The target is a mean nearest-neighbour distance of 1.877 Å for NiWO4 (P2/c), with a tolerance of 0.001 Å. We vary the strain along [001] under uniaxial stress and compute each setting with PBEsol in VASP. The setup permits runs at -3.6, -2.4, -1.2 and 0 %. No intermediate or further settings enter the calculation.

We start at 0 % and obtain 1.885 Å. So far the value is too high. We know that stretching a crystal usually moves its atoms apart. The next run therefore uses −2.4 % and returns 1.877 Å. This is close enough to the target of 1.877 Å, and the protocol ends after two runs.